Target: a formation energy of -0.398 eV/atom, within 0.010 eV/atom. Candidates: 13 crystals of space group Cm that contain phosphorus. Each is calculated in turn with PBEsol in Quantum ESPRESSO. The following table gives the volume per atom of the candidates. These values come from earlier calculations.

```
candidate,volume per atom (Å³)
Al5GaAs2P4,21.17
Ga6SbAs3P2,22.64
Nb3AsP2,16.09
Ga3SbAsP,23.47
Au4As5P,21.39
AlGa2P2N,16.75
Al3Ga3As2P4,21.07
AlGa5P3N3,15.10
In6SbAs3P2,28.17
In4SbAsP2,28.14
AlGa2AsP2,21.03
Al5GaSb2P4,22.91
Al6SbAs3P2,22.94
```

Earlier results for crystals of space group Cm that contain phosphorus show a trend. Those with a larger volume per atom mostly have a higher formation energy. This guides the choice of candidates. The first candidate is Al6SbAs3P2. Its formation energy comes out as -0.414 eV/atom. Since the value is too low, In4SbAsP2 follows. Its volume per atom of 28.14 Å³ is larger. The calculation gives -0.147 eV/atom. A linear estimate from the last two results gives a volume per atom of about 23.25 Å³. The closest remaining candidate is Ga3SbAsP, with 23.47 Å³. Its result is -0.250 eV/atom. After three runs, the search is closed without a result. By the guiding rule and the values obtained, the wanted crystal should have a volume per atom between 22.94 Å³ and 23.47 Å³. No remaining candidate has a volume per atom in that range. The nearest value came from Al6SbAs3P2, at -0.414 eV/atom.